## Search over thickness of a film with (100) faces for a specified minimum direct gap of Cs2TiIBrCl4 (I4mm)

The aim is to establish, by PBE calculations in CP2K, the thickness of a film with (100) faces at which the minimum direct gap of Cs2TiIBrCl4 (I4mm) equals 1.616 eV to within 0.009 eV. The crystal structures were relaxed beforehand with LDA. Runs are limited to 3.7, 7.4, 11.1 and 14.8 Å, and no intermediate settings are available.

The initial run was made at 11.1 Å and gave 1.393 eV. This is too low, and a single run does not show which way to go, so a second run was made at 7.4 Å. It gives 1.598 eV. The last step went the right way but not far enough, so the next run was at 3.7 Å. It gives 1.621 eV. The result is within tolerance of the target of 1.616 eV, and the search closes here.

A complete record of the runs, in order of execution, is given in the table below.

| thickness (Å) | minimum direct gap (eV) |
|---|---|
| 11.1 | 1.393 |
| 7.4 | 1.598 |
| 3.7 | 1.621 |